# A target transverse speed of sound among crystals that contain platinum

There are 11 crystals that contain platinum to choose from. We want one whose transverse speed of sound is 3.202 km/s, within 0.050 km/s, and we calculate one candidate at a time with PET-OMat-S in UPET.

Each candidate comes with a known mean atomic mass, as listed here.

```
candidate              mean atomic mass (u)
MnPtAs (half-Heusler)                108.31
NaPt2 (cubic Laves)                  137.72
HfCoPtSi2 (Cmme)                      97.73
Al4Pt3Ir (R3)                        110.67
Mn2CoNi4Pt (Pmm2)                     74.83
MnFe2Ni5Pt4 (Pmmm)                   103.37
Pd2Pt4Si2Ge (Immm)                   124.66
Ca2ZrPtO6 (C2/m)                      46.25
Al2AuPt (P2_1/c)                     111.50
Ca2HfPtO6 (C2/m)                      54.97
Al2NiPt (Pmn2_1)                      76.93
```

We can make use of earlier results for crystals that contain platinum. In those, the mean atomic mass and the transverse speed of sound mostly move in opposite directions, so a higher mean atomic mass points to a lower transverse speed of sound.

We begin with HfCoPtSi2. Its transverse speed of sound comes out as 2.671 km/s.

That is too low, so next we pick a crystal with a lower mean atomic mass: Mn2CoNi4Pt, at 74.83 u. It gives 2.921 km/s.

Drawing a straight line through the last two results, we expect the target near a mean atomic mass of 49.09 u. The closest remaining candidate is Ca2ZrPtO6 at 46.25 u, and it gives 3.204 km/s.

This is within the tolerance of the target, so this crystal is the one we were looking for.